**Finding the pressure that gives MgTiO3 (R-3) the wanted lattice parameter c**

At what pressure does the lattice parameter c of MgTiO3 (R-3) come to 13.6640 Å, within 0.0100 Å? This is settled by calculations with Quantum ESPRESSO 7.5 using PBEsol. It should be kept in mind that the available settings are limited to 0, 3, 6 and 9 GPa.

The search begins at 9 GPa, where the result is 13.5689 Å. The result so far was too low, and since pressure usually shortens the lattice parameters, the next run used 3 GPa, which gave 13.7603 Å.

A straight line through the last two runs reaches the target at about 6.0 GPa, and the nearest available setting, 6 GPa, gives 13.6615 Å. Since this meets the target of 13.6640 Å within the tolerance, the search ended here, having required three runs in all.